### AlBN2 (P3m1): reaching a target density by varying the biaxial strain in the (0001) plane

The task is to find the biaxial strain in the (0001) plane at which AlBN2 (P3m1) has a density of 3.44 g/cm³. A deviation of 0.01 g/cm³ is allowed. Each run uses PET-MAD-S 1.6 in UPET 0.3.1. Only a fixed set of settings is available. These are -4.5, -3, -1.5 and 0 %.

The first run is at 0 %. It gives 3.35 g/cm³. The result so far is too low. We know that stretching a crystal usually lowers its density. So the next run uses -1.5 %. It gives 3.44 g/cm³. The tolerance is met. The search took two runs in total.